Tuning the thickness of a film with (100) faces to reach a chosen mean nearest-neighbour distance in HfTiN (Cmmm)

The goal is a mean nearest-neighbour distance of 2.1084 Å for HfTiN (Cmmm), within 0.0008 Å. We look for the thickness of a film with (100) faces that gives it. The runs use PBEsol in the unnamed plane-wave code. There are runs at 3.5, 6.9, 10.4 and 13.9 Å. Those are the only settings we can use.

We start at 6.9 Å. The result is 2.0968 Å.
We are below the target. To learn which way to move, we run at 10.4 Å. The result is 2.1069 Å.
Still short of the target, though moving the right way. At 13.9 Å we get 2.1088 Å.
That result falls inside the tolerance. The search ends here, with three runs in total.

Below is the full list of runs. Each row is one run, in the order it was made.

\begin{tabular}{lr}
\hline
thickness (Å) & mean nearest-neighbour distance (Å) \\
\hline
6.9 & 2.0968 \\
10.4 & 2.1069 \\
13.9 & 2.1088 \\
\hline
\end{tabular}